### Which of the crystals that contain silicon has the transverse speed of sound we need

Among 10 crystals that contain silicon, the aim was to find one whose transverse speed of sound is 3.81 km/s, give or take 0.10 km/s. Each candidate was calculated in turn with SevenNet-0, using SevenNet. Earlier calculations already give us the mean nearest-neighbour distance for every candidate, listed here:

```
candidate,structure,mean nearest-neighbour distance (Å)
HfSi3Ge2N8,C2,1.7772
NiPt3Si4,P2_1/m,2.3903
CaNi4Si2Pb,P-6m2,2.4791
Si5Sn3,R3,2.4890
ZrSiN2O,Cm,1.7837
HfZn2SiO6,R3,1.8807
VMo3Si4Ge4,Imm2,2.6278
Mg2SiGeO6,Cm,1.7634
Mg2SiSnN4,Pc,1.8844
Cu4SiGeTe6,Cm,2.5731
```

I chose candidates with one trend in mind: in earlier results for crystals that contain silicon, those with a larger mean nearest-neighbour distance tend to have a lower transverse speed of sound.

I started with HfZn2SiO6, which came out at 3.66 km/s. The value falls short, which calls for a smaller mean nearest-neighbour distance. HfSi3Ge2N8, with 1.7772 Å, gave 3.72 km/s. This crystal fits the target, so no further candidates needed checking.